This search concerns PbCl2 (single layer): which biaxial strain in its plane gives a film height of 2.917 Å, within 0.010 Å? Each run is a PBEsol calculation in GPAW 26.7.0. The settings available for the runs are 0, +1.5, +3 and +4.5 %, and no others.

The first run, at 0 %, gives 3.000 Å.

The value from the first run, made at the extreme setting, is too high. With only one direction left, we take +1.5 % next. The result is 2.913 Å.

The result matches the target within the tolerance, so we stop here.